## Which of the crystals that contain aluminium had the wanted density

The goal was to find, among 14 crystals that contain aluminium, a crystal with a density of 13.046 g/cm³, give or take 0.200 g/cm³. Candidates were calculated one by one with rev-vdW-DF2 in VASP. The mean atomic mass was already known for every candidate, as the table below lists.

```
candidate   structure  mean atomic mass (u)
LuAl2BiO6      P4/mmm                    53
AlBN2            Aem2                    16
Sc2Al        P6_3/mmc                    39
Al2In2AsN3       P3m1                    50
AlB5P2N4         Amm2                    17
Al2InTlBr8        P-1                    84
AlGaSbP          Pmm2                    62
AlHO2          Cmc2_1                    15
TiAlPt2        P4/mmm                   116
AlGeTe3         P-31m                    96
Al2Ge4O11         P-1                    31
AlB5As6            Pm                    44
AlSnTe3         P-31m                   106
AlIn7Te8           Cm                   116
```

Among crystals that contain aluminium, a higher mean atomic mass had mostly gone together with a higher density in earlier results. The search made use of this.

AlSnTe3 was calculated first. Its density came to 5.419 g/cm³.

Since the value was below the target, TiAlPt2 was tried next, with a higher mean atomic mass of 116 u. The result was 13.005 g/cm³.

With that result, the search had found its crystal after two runs.